Finding the share of W replaced by Te at which W3MoO12 (P4/mmm) reaches a target formation energy

Calculations at the PBEsol level in VASP were used to locate the share of W replaced by Te at which W3MoO12 (P4/mmm) attains a formation energy of -1.47 eV/atom, to within 0.05 eV/atom. Runs can be carried out only at 0, 33.3, 66.7 and 100 %, with no intermediate settings.

A first calculation at 33.3 % gives a value of -1.79 eV/atom. Being too low, this value called for a second run to establish the direction, and at 0 % we find -2.13 eV/atom. The linear estimate based on the last two runs is about 65 %, and the closest setting that can be used, 66.7 %, gives -1.45 eV/atom. The result lies close enough to -1.47 eV/atom to fall within the tolerance, and no further runs are needed.